## Solving for biaxial strain in the (010) plane: the volume per atom of In3Cu2Au2Sn (Pmm2)

At which biaxial strain in the (010) plane does the volume per atom of In3Cu2Au2Sn (Pmm2) reach 20.311 Å³, within 0.020 Å³? PET-OMat-S calculations in UPET 0.3.1 answer this. Only -2, -1, 0, +1 and +2 % are available as settings for the runs.

The search begins at -1 %, which gives 20.158 Å³. We know that stretching a crystal usually gives it more volume. With the current value too low, this points to 0 %, which yields 20.317 Å³. The result meets the target 20.311 Å³ within the tolerance, and we stop here after two runs. Between the runs, an interpolation places the exact value of 20.311 Å³ near -0.04 %.